**Adjustment of pressure to obtain a prescribed band gap for Zr4HfO10 (Immm)**

For Zr4HfO10 (Immm), the pressure is varied until the band gap comes within 0.007 eV of 5.156 eV, with each setting calculated in the unnamed plane-wave code at the HSE06 level. Relaxed structures from r2SCAN served as input for the calculations reported here. Runs are restricted to the settings 0, 3, 6 and 12 GPa.

The initial setting is 0 GPa, for which the calculation gives 5.017 eV. The first run was made at the extreme setting of the range, and the value obtained there was too low. Only settings on one side remain, so 3 GPa is run next. It gives 5.054 eV. A linear estimate places the target at about 11.3 GPa. Since 12 GPa is the nearest setting available, the next run is made there, with a result of 5.152 eV. With this result inside the tolerance, the search is complete after three runs.

The runs are summarized in the following table in chronological order.

| pressure (GPa) | band gap (eV) |
|---|---|
| 0 | 5.017 |
| 3 | 5.054 |
| 12 | 5.152 |